Setting the density of SiO2 (P6_222) by variation of biaxial strain in the (10-10) plane

Using r2SCAN in VASP 6.6.1, runs on SiO2 (P6_222) are made at several values of biaxial strain in the (10-10) plane until the density comes to 2.38 g/cm³, within 0.01 g/cm³. Only the settings -1.2, 0, +1.2 and +2.4 % were available for the calculations.

Starting at 0 %, the calculation yielded 2.43 g/cm³.

It is known that stretching a crystal usually lowers its density. As the present value is too high, the search moved to +2.4 %, which gave 2.38 g/cm³. The result agrees with the target of 2.38 g/cm³ within the tolerance, so no further runs are needed. The search took two runs.